The aim is to establish, by r2SCAN+D3(BJ) calculations in VASP 6.6.1, the biaxial strain in the (001) plane at which the minimum direct gap of HgI (I4/mmm) equals 2.13 eV to within 0.01 eV. The settings that can be calculated are -3, -2, -1 and 0 %. Values in between cannot be run.

We began at -2 %, which gives 2.08 eV.

The result falls short of the target, but one run cannot show the trend. A second run at -1 % gives 2.13 eV.

The result is within tolerance of the target of 2.13 eV, and the search closes here.